Our task is to find the pressure for which the mean nearest-neighbour distance of MoC (WC type) comes to 2.1606 Å, allowing a deviation of 0.0010 Å. The calculations are done with LDA in Quantum ESPRESSO. Runs were not possible at arbitrary settings. We could use 0, 3, 6, 9 and 12 GPa and no others.

To start, we try 3 GPa, which gives 2.1658 Å. The result so far is too high. Since pressure usually brings the atoms closer together, the next setting should lie on the side that corrects this, so we ran 6 GPa, which gave 2.1606 Å. The value is within the tolerance, which completes the search after two runs.